# Picking one of the crystals of space group P-6m2 that contain nitrogen to match a mean nearest-neighbour distance

The aim is to find, among 8 crystals of space group P-6m2 that contain nitrogen, one with a mean nearest-neighbour distance of 2.1698 Å (tolerance 0.0020 Å). Each candidate is calculated in turn with PBE in Quantum ESPRESSO 7.5. Candidates with their known mean atomic mass:

```
candidate  mean atomic mass (u)
NbCrN2                       43
TiPbN2                       71
Nb3MoN4                      54
Nb3AlN4                      45
TaWN2                        98
Ba6SiTeN2                   101
HfTaN2                       97
TaMoN2                       76
```

For crystals of space group P-6m2 that contain nitrogen, previous results show a trend: higher mean atomic mass, mostly larger mean nearest-neighbour distance. The choice of candidates follows it.

Starting with Nb3MoN4, the mean nearest-neighbour distance comes out as 2.2158 Å. The result is too high. Nb3AlN4, whose mean atomic mass is 45 u and so lower, gives 2.1901 Å. From a straight-line estimate the target should lie at a mean atomic mass of about 38 u. Next is NbCrN2 (43 u), giving 2.1139 Å. Result after three runs: no hit. Based on the values so far and the search rule, the crystal being sought should have a mean atomic mass between 43 u and 45 u, but none of the untried candidates falls in that range. Closest was Nb3AlN4 at 2.1901 Å.